Using RPBE in SIESTA, we compute the Debye temperature of 11 crystals that contain oxygen one by one until a candidate reaches 483 K within 9 K.

The following table gives the known mean atomic mass of each candidate.

| candidate | mean atomic mass (u) |
|---|---|
| MgZnCd2O4 (Pm) | 47 |
| ZrSnO3 (cubic perovskite) | 52 |
| ScInO3 (R32) | 42 |
| Ba2NbAlO6 (Fm-3m) | 49 |
| TiCdSO2 (P4/mmm) | 45 |
| SrZrO3 (cubic perovskite) | 45 |
| GaInCu2O4 (P-3m1) | 47 |
| SrTiO3 (cubic perovskite) | 37 |
| Ba2Hf2S3O3 (Fmmm) | 78 |
| SiO2 (P3_221) | 20 |
| ZrO2 (I4_1/amd) | 41 |

The choice of candidates follows a trend seen in earlier results for crystals that contain oxygen. In these, a higher mean atomic mass usually comes with a lower Debye temperature.

The first candidate is SrTiO3, whose Debye temperature comes out at 653 K.

Since the result is too high, the next candidate has a higher mean atomic mass. ZrSnO3 (52 u) gives 476 K.

This makes it the crystal sought, and the search stops here.